Finding the thickness of a film with (11-20) faces at which MgZnO2 (R-3m) reaches a target electron affinity

We want the thickness of a film with (11-20) faces at which MgZnO2 (R-3m) has an electron affinity of 3.372 eV. A tolerance of 0.020 eV is allowed. The runs use PBE in SIESTA 5.4.2. The available settings are 4.6, 6.1, 7.6 and 9.1 Å. No other values can be run.

The search begins at 4.6 Å, where the value is 3.700 eV.
The first run used the setting at one end of the range, and its value came out too high. Only settings on one side remain, so 7.6 Å is next. It gives 3.445 eV.
Not far enough yet. The next run goes on to 9.1 Å. It gives 3.366 eV.
The result lies within the tolerance, so the search is over.